Candidates are calculated one after another until one has an elastic constant C11 of 298.51 GPa, within 9.00 GPa. The pool holds 13 crystals that contain oxygen. The method is SevenNet-l3i5 in SevenNet.

Each candidate has a formation energy from earlier calculations. These values are collected in the table.

| candidate | structure | formation energy (eV/atom) |
|---|---|---|
| Mg2PbO4 | spinel | −1.89 |
| Ba3TiSn2O9 | P-3m1 | −2.49 |
| RbO3 | I4/mcm | −0.64 |
| LiTi2O3 | P-3m1 | −2.56 |
| ZrHfTiGeO8 | I-4 | −2.89 |
| ZrTiSn2O6 | P4/mmm | −2.21 |
| Zr2SiGeO8 | I-4 | −2.75 |
| Ba2SrTi3O9 | P-3m1 | −3.10 |
| Sr2NbAlO6 | P4/mmm | −2.90 |
| Sr2Ti2P2OF2 | I4/mmm | −2.40 |
| ScAlIn2O6 | R3 | −2.37 |
| Li8GeO6 | R-3 | −1.86 |
| AlAuO2 | R-3m | −1.62 |

This search draws on earlier results for crystals that contain oxygen. In those, the elastic constant C11 was mostly lower when the formation energy was higher. The next candidate is chosen accordingly. For Zr2SiGeO8, the first candidate, the elastic constant C11 is 360.92 GPa. The target is lower. Hence ScAlIn2O6 is tried, whose formation energy is higher at −2.37 eV/atom. Its value is 295.56 GPa. This crystal is the one that was looked for.